Among 11 crystals that contain gallium, a crystal is sought whose elastic constant C12 is 23.27 GPa ± 5.00 GPa. Candidates are calculated one by one with LDA in GPAW 26.7.0.

Earlier calculations give the following values of volume per atom for the candidates.

| candidate | volume per atom (Å³) |
|---|---|
| AlGaSbAs (P3m1) | 25.00 |
| GaAlP2 (P-4m2) | 20.09 |
| GaAg (CsCl type) | 16.21 |
| Al2GaAs2P (I-4m2) | 21.57 |
| Li3Ga (Fm-3m) | 14.89 |
| ScGaAsP (R3m) | 23.58 |
| AlGaS3 (R3c) | 17.21 |
| VGaNi2 (Heusler) | 11.41 |
| GaInS3 (R3c) | 19.39 |
| Ga3InSb4 (P-4m2) | 29.04 |
| TiGaCu2 (Heusler) | 12.72 |

In earlier results for crystals that contain gallium, the elastic constant C12 mostly falls as the volume per atom rises: a larger volume per atom goes with a lower elastic constant C12. The candidates are chosen accordingly.

Starting with GaInS3, the calculated elastic constant C12 is 86.35 GPa. The result exceeds the target. The next candidate has a larger volume per atom: AlGaSbAs (25.00 Å³), giving 44.24 GPa. A straight line through the last two results puts the target at a volume per atom of about 27.79 Å³. Of the crystals left, Ga3InSb4 comes nearest, with 29.04 Å³, and gives 25.51 GPa. The tolerance is met, and this crystal is the one looked for. The search took three runs.